Which of these 9 crystals of three elements has a volume per atom of 16.04 Å³, within 0.50 Å³? We calculate the volume per atom one candidate at a time, using MACE-MPA-0 in MACE.

The mean atomic mass of each candidate is already known:

```
candidate,mean atomic mass (u)
Sc2Ge2O7 (Fd-3m),31.6
CdCO3 (Pnma),34.5
Ni2AgSn (F-43m),86.0
YInO3 (P3m1),50.3
Cr2FeS4 (spinel),41.2
Hf2TiN (Cmmm),104.7
Zr3MoSi2 (Fmm2),71.0
Ga5In3As8 (Cm),80.8
La2Hg3Pt3 (Amm2),183.1
```

Guide for the choice: among crystals of three elements, a higher mean atomic mass has mostly come with a larger volume per atom in earlier results.

1. La2Hg3Pt3 is calculated first and gives 23.71 Å³.
2. Too high. Next is a crystal with a lower mean atomic mass: Hf2TiN, at 104.7 u. It gives 16.18 Å³.

This is the crystal in question, and the search is done.